### Searching crystals of three elements for a target Young's modulus

The search covers 13 crystals of three elements. The goal is a Young's modulus within 10.00 GPa of 214.96 GPa, computed with SevenNet-l3i5 in SevenNet for one candidate after another. Earlier calculations give the volume per atom of each candidate:

| candidate | volume per atom (Å³) |
|---|---|
| Ti2CrN3 (Immm) | 9.3 |
| GaAlSb2 (Pmc2_1) | 30.0 |
| Ni3CuSn2 (P6/mmm) | 16.5 |
| AlGa2As3 (Imm2) | 23.8 |
| CdAuSn2 (P-6m2) | 25.6 |
| Sc2AlN3 (P-3m1) | 10.5 |
| Al4P3N (P-43m) | 17.7 |
| W4Si7Ge (Imm2) | 13.9 |
| Hf3Ta3Sb2 (Pmm2) | 20.2 |
| CrMoC2 (R-3m) | 9.6 |
| Na2ZnTe2 (P2_1/c) | 30.7 |
| Al2RhRu (P2/m) | 13.5 |
| Ca3SbN (Pm-3m) | 23.2 |

Earlier results for crystals of three elements show that those with a larger volume per atom mostly have a lower Young's modulus. This guides the choice.

The first candidate is AlGa2As3, with a Young's modulus of 75.79 GPa. The result lies below the target. A crystal with a smaller volume per atom comes next, W4Si7Ge (13.9 Å³), and gives 254.43 GPa. A straight line through the last two results puts the target at a volume per atom of about 16.1 Å³. Of the remaining candidates, Ni3CuSn2 comes nearest (16.5 Å³) and gives 96.64 GPa. The search is complete without a hit. Its guiding rule, applied to the results, places the volume per atom of the wanted crystal between 13.9 Å³ and 16.5 Å³. All untried candidates fall outside this window. The closest value, 254.43 GPa, was found for W4Si7Ge.